# Crystals that contain cerium screened for degree of spin polarisation near the Fermi level

Target: a degree of spin polarisation near the Fermi level of 52.22 %, within 2.00 %. Candidates: 14 crystals that contain cerium. Method: PBE in GPAW 26.7.0, one candidate per run.

Values of mean nearest-neighbour distance for each candidate, from earlier calculations, are listed below.

| candidate | structure | mean nearest-neighbour distance (Å) |
|---|---|---|
| CeLuSn6 | P4/mmm | 3.30 |
| CeIn2As2 | P-3m1 | 2.86 |
| CeAsS | P4/nmm | 2.84 |
| CeTi2Si2Sb | P4mm | 2.75 |
| CeTi2Ga2Sb | P4mm | 2.79 |
| LaCeH6 | R-3m | 2.35 |
| CeTi2Ge2Sb | P4mm | 2.80 |
| LaCeTeO2 | I4mm | 2.60 |
| Ce2Al2SiGe | Imm2 | 2.70 |
| CeY | R-3m | 3.51 |
| CeCuAgGe2 | I-4m2 | 2.66 |
| Ce2AlFeO6 | P4/mmm | 2.04 |
| CeIn5Rh | P4/mmm | 2.93 |
| LaCeAl2Si2 | Imm2 | 2.70 |

Earlier results show that degrees of spin polarisation near the Fermi level of crystals that contain cerium mostly fall as their mean nearest-neighbour distances rise. The choice of candidates follows this.

The first candidate is LaCeH6. Its degree of spin polarisation near the Fermi level comes out as 99.14 %.

Since the value is above the target, CeIn5Rh is chosen next for its larger mean nearest-neighbour distance of 2.93 Å. It yields 46.98 %.

A straight line through the last two results puts the target at a mean nearest-neighbour distance of about 2.87 Å. Of the remaining candidates, CeIn2As2 comes nearest (2.86 Å), and it gives 75.73 %.

The search terminates here, after three runs, with no crystal found. The current results, read against the search rule, indicate a mean nearest-neighbour distance between 2.86 Å and 2.93 Å for the wanted crystal. No remaining candidate has a mean nearest-neighbour distance within these limits. The closest computed value was 46.98 %, for CeIn5Rh.